The mean nearest-neighbour distance of TaAl2Cu (I4/mmm) should come to 2.71 Å, within 0.01 Å. Calculations in VASP 6.6.1 with PBE show at which share of Cu replaced by Pt this happens. Runs are possible only at 0, 25, 50, 75 and 100 %.

At 100 %, the first result is 2.82 Å. The first run sits at an end of the available range, and its value is too high. This leaves settings on one side only. The next run uses 50 % and gives 2.74 Å. By a straight line through the two latest runs, the target falls at about 31 %. The closest setting, 25 %, yields 2.71 Å. That is within the tolerance. The search ends after three runs.